At what biaxial strain in the (010) plane does Nb2W5 (C2/m) get a density of 16.02 g/cm³, within 0.01 g/cm³? Calculations with MACE-MPA-0 in MACE 0.3.16 answer that. Keep in mind that calculations could only be done for -1.5, -1, -0.5 and 0 %.

The first run, at 0 %, gives 15.79 g/cm³. Given that stretching a crystal usually lowers its density and that the result is too low, -1 % is next. That run returned 15.94 g/cm³. The last two results, joined by a straight line, hit the target at roughly -1.53 %. So next is -1.5 %, giving 16.02 g/cm³. At -1.5 %, with 16.02 g/cm³, the target of 16.02 g/cm³ is met. In total it took three runs.